The biaxial strain in the (0001) plane at which the volume per atom of Al3GaInP5 (R3m) reaches 22.494 Å³, within 0.060 Å³, is sought by calculations with PBEsol in VASP. No settings other than 0, +1.2, +2.4 and +3.6 % can be used for runs.

A value of 21.326 Å³ results from the initial run at 0 %. The value obtained so far is too low. Since stretching a crystal usually gives it more volume, +2.4 % was run next, and 22.082 Å³ was obtained. By linear estimate, the target should be reached at about +3.7 %. The next run is therefore made at +3.6 %, which gives 22.469 Å³. The result is close enough to 22.494 Å³, so the search is ended. In total, three runs were made.